At which pressure does the lattice parameter a of TaAs (I4_1md) reach 3.4302 Å, within 0.0030 Å? We answer this with optB88-vdW calculations in CP2K. The available settings are 0, 4, 8 and 12 GPa. No other settings can be run.

The first run, at 0 GPa, gives 3.4699 Å. So far the value is too high. We know that pressure usually shortens the lattice parameters. The search therefore moves to 4 GPa and obtains 3.4481 Å.

A linear estimate from the last two runs puts the target near 7.3 GPa. We run at 8 GPa, the closest setting, and get 3.4292 Å. This lies within the tolerance. The search stops here, after three runs.